A hunt through crystals of space group P4/nmm for a given Young's modulus

Candidate by candidate, PET-MAD-S 1.6 calculations in UPET 0.3.1 test 11 crystals of space group P4/nmm for a Young's modulus within 10 GPa of 308 GPa. The table below shows the mean nearest-neighbour distance of every candidate, taken from earlier calculations.

| candidate | mean nearest-neighbour distance (Å) |
|---|---|
| WS3 | 2.2147 |
| CaCdBiF | 2.6982 |
| PdIrGe | 2.4005 |
| TiInN2 | 2.1255 |
| WO3 | 1.8153 |
| TaNbN | 2.2259 |
| WSe3 | 2.3356 |
| BaCdBiF | 2.8335 |
| WMoSi4 | 2.5796 |
| HfTiC2 | 2.1803 |
| NbPd | 2.7140 |

Earlier data on crystals of space group P4/nmm suggest that the mean nearest-neighbour distance and the Young's modulus move apart: a larger mean nearest-neighbour distance mostly comes with a lower Young's modulus. The choice of candidates follows this.

CaCdBiF goes first, with a Young's modulus of 53 GPa. Too low. We turn to HfTiC2, whose mean nearest-neighbour distance is smaller at 2.1803 Å, and obtain 415 GPa. Drawing a straight line through the latest two points, we expect the target at a mean nearest-neighbour distance of about 2.3334 Å. WSe3, with 2.3356 Å, is the nearest choice and returns 36 GPa. A linear estimate from the last two results points to a mean nearest-neighbour distance near 2.2241 Å. The closest candidate left is TaNbN, at 2.2259 Å, which yields 304 GPa. This crystal fits the target, and the search finishes after four runs.